The aim is to find, among 13 crystals of space group Cm, a crystal whose band gap is 1.516 eV within 0.200 eV. Each candidate is calculated in turn with r2SCAN in GPAW.

The table lists the formation energy for each candidate, taken from earlier calculations.

| candidate | formation energy (eV/atom) |
|---|---|
| WMo7N8 | -0.4880 |
| Cu2SnS3 | -0.3711 |
| Al3InBP5 | -0.4784 |
| Sc2HfGeO7 | -3.2104 |
| BaAg2GeSe3S | -0.8614 |
| MgZn7O8 | -1.7865 |
| Ta5NbC2N4 | -1.0485 |
| Ca4I5Br3 | -2.1518 |
| Zr3Ti3C2N4 | -1.6208 |
| TaSi3C4 | 0.4503 |
| Si10GeC | 0.1676 |
| Sc4AsN3 | -1.6317 |
| Ga8As7P | -0.4622 |

The choice rests on earlier results for crystals of space group Cm, in which a higher formation energy mostly comes with a smaller band gap.

The first candidate is Al3InBP5, and its band gap comes out as 1.156 eV.

That lies below the target. Choosing a lower formation energy leads to BaAg2GeSe3S, at -0.8614 eV/atom, which gives 0.522 eV.

BaAg2GeSe3S goes the wrong way, which shows that formation energy is not all that matters. The search continues from here. Since the value is too low, Zr3Ti3C2N4 follows, with its lower formation energy of -1.6208 eV/atom. The result is 0.000 eV.

Contrary to the rule of thumb, Zr3Ti3C2N4 lands further from the target. Formation energy alone does not decide the outcome, and the search continues. Since the value is too low, Ca4I5Br3 follows, with its lower formation energy of -2.1518 eV/atom. The result is 4.025 eV.

A straight line through the last two results puts the target at a formation energy of about -1.8208 eV/atom. Of those left, MgZn7O8 comes nearest (-1.7865 eV/atom), and it gives 1.540 eV.

It is therefore the crystal that was sought, and no further candidates need checking.